We're searching for the share of P replaced by As that gives In4SbP3 (P-43m) a Debye temperature of 270.3 K, plus or minus 2.0 K, by running r2SCAN in VASP at several settings. The set of possible runs is limited to 0, 33.3, 66.7 and 100 %.

So first we try 33.3 %. That gives 256.4 K. That's under the target, and a single run doesn't show the direction. So we try 66.7 %, and that gives 240.8 K. If we draw a straight line through the last two runs, it reaches the target at about 4 %. The nearest setting we can use is 0 %, and that gives 269.8 K. Since this is within the tolerance of the target value, there is no need for another run.